**Screening of crystals of space group Im-3 for net spin moment per atom outside the frozen 4f shells**

The aim is to find, among 16 crystals of space group Im-3, one with a net spin moment per atom outside the frozen 4f shells of 0.296 μB to within 0.020 μB. Candidates are calculated one after another using PBE in VASP.

Each candidate's volume per atom, from earlier calculations, appears in the table below.

```
candidate  volume per atom (Å³)
PrFe4P12                  14.04
SmFe4P12                  13.94
Tb12Mn6Pb                 24.73
HoMn4As12                 17.84
Nd12Mn6Ga                 26.49
LiHo12Mn6                 24.01
Sm12Mn6Hg                 25.62
ErNi4As12                 17.96
NdFe4As12                 17.14
Dy12Mn6Al                 23.89
PrFe4As12                 17.18
TbMn4Sb12                 23.75
TmNi4Ge12                 17.31
TbFe4P12                  13.86
NdCo4P12                  14.04
PrFe4Sb12                 22.79
```

For crystals of space group Im-3, earlier results indicate that the net spin moment per atom outside the frozen 4f shells is mostly larger where the volume per atom is larger. This trend guides the choice. First in line is PrFe4P12. Its calculated net spin moment per atom outside the frozen 4f shells is 0.000 μB. Because the last result is too low, PrFe4Sb12 is chosen next for its larger volume per atom, 22.79 Å³. It yields 0.057 μB. Too low a result leads to Sm12Mn6Hg, a candidate with a larger volume per atom (25.62 Å³). The calculation gives 0.404 μB. The last two results, on a straight line, point to a volume per atom near 24.74 Å³. Among the candidates not yet calculated, Tb12Mn6Pb (24.73 Å³) lies nearest and gives 0.463 μB. The result for Tb12Mn6Pb moved away from the target, against the rule of thumb, so the volume per atom is not all that determines the outcome. The search continues. A smaller volume per atom is needed after this high result, and TbMn4Sb12, at 23.75 Å³, is calculated next, giving 0.312 μB. Since its value falls within the tolerance, this crystal is the one sought.